This part of the work searches over biaxial strain in the (100) plane for Si2N2O (Cmc2_1) until its maximum zone-centre phonon frequency without LO shift matches 1061.6 cm⁻¹ to within 0.8 cm⁻¹, using PBEsol calculations in VASP. Runs are only possible at -1, 0, +1 and +2 %.

We started at 0 % and got 1059.3 cm⁻¹. This falls short of the target, and a single run gives no direction, so we added a run at -1 %. The result is 1055.4 cm⁻¹.

A linear estimate from the last two runs points to about +0.6 %. The nearest available setting is +1 %, and it gives 1063.2 cm⁻¹. The search ends without a match. The target of 1061.6 cm⁻¹ falls between the results for 0 % and +1 %, two neighbouring settings, yet both miss the tolerance. +1 % comes closest at 1063.2 cm⁻¹, and interpolating linearly puts the target at roughly +0.6 %.